Question: at which share of Ga replaced by B does the lattice parameter a of AlGa3In2As6 (Cm) reach 13.179 Å, within 0.050 Å? Answered by calculations with PBEsol in Quantum ESPRESSO. Settings that can be run are limited to 0, 33.3, 66.7 and 100 %.

Starting at 0 %, the result is 13.617 Å. The starting setting was the end of the available range, and its value was too high. The search can move in one direction only. Next: 66.7 %, giving 12.936 Å. A straight line through the last two runs reaches the target at about 43 %. Nearest available setting 33.3 %: 13.172 Å. That meets the target: at 33.3 %, 13.172 Å, after three runs.